**The density of states near the Fermi level of crystals of space group I4mm: a screening study**

To identify which of 8 crystals of space group I4mm has a density of states near the Fermi level of 0.337 states/eV per atom, within 0.003 states/eV per atom, candidates are calculated singly with r2SCAN+rVV10 in the unnamed code.

Earlier calculations give the following values of mean nearest-neighbour distance for the candidates.

<table>
<tr><th>candidate</th><th>mean nearest-neighbour distance (Å)</th></tr>
<tr><td>ThCoSi3</td><td>2.4206</td></tr>
<tr><td>SrIrGe3</td><td>2.6001</td></tr>
<tr><td>SrRhGe3</td><td>2.6030</td></tr>
<tr><td>SrPdGe3</td><td>2.6634</td></tr>
<tr><td>SnPbTeO2</td><td>2.4172</td></tr>
<tr><td>TaWMo</td><td>2.7397</td></tr>
<tr><td>SrNiGe3</td><td>2.5352</td></tr>
<tr><td>TiPbTeO2</td><td>2.3128</td></tr>
</table>

Earlier results for crystals of space group I4mm show that a larger mean nearest-neighbour distance mostly comes with a higher density of states near the Fermi level. This trend guides the choice of candidates. First, TaWMo is calculated. Its density of states near the Fermi level is 0.376 states/eV per atom. This is above the target, so the next candidate has a smaller mean nearest-neighbour distance: SrRhGe3, with a mean nearest-neighbour distance of 2.6030 Å. It gives 0.336 states/eV per atom. This crystal therefore meets the criterion, and the search stops after two runs.